We search 12 crystals that contain lithium for a maximum zone-centre phonon frequency without LO shift of 683.8 cm⁻¹. The tolerance is 20.0 cm⁻¹. Candidates are calculated one at a time with LDA in SIESTA 5.4.2. The volume per atom of every candidate is known from earlier calculations. Here they are.

\begin{tabular}{lr}
\hline
candidate & volume per atom (Å³) \\
\hline
Li5SbO5 (C2/m) & 9.64 \\
Li2O (rutile) & 9.03 \\
LiCl (wurtzite) & 19.38 \\
LiH (rock salt) & 7.66 \\
LiAlGe (half-Heusler) & 17.27 \\
LiZn (Fd-3m) & 12.88 \\
Li4I3Cl (P3m1) & 26.78 \\
NaLiS2 (P6\_3/mmc) & 17.87 \\
LiTaO3 (R3c) & 10.18 \\
LiAgSnN2 (P-4m2) & 13.54 \\
LiGa3 (Cu3Au type) & 15.49 \\
Li2CuPb (F-43m) & 15.57 \\
\hline
\end{tabular}

We know something from earlier results. In crystals that contain lithium, the maximum zone-centre phonon frequency without LO shift is mostly lower when the volume per atom is larger. The search uses this. Starting with Li4I3Cl, we obtain 383.4 cm⁻¹. We are below the target. We pick a crystal with a smaller volume per atom. That is NaLiS2, with 17.87 Å³, and it gives 398.9 cm⁻¹. Too low. The next choice is Li5SbO5, whose volume per atom is smaller, at 9.64 Å³. Its result is 678.6 cm⁻¹. That crystal meets the target of 683.8 cm⁻¹. The search ends after three runs.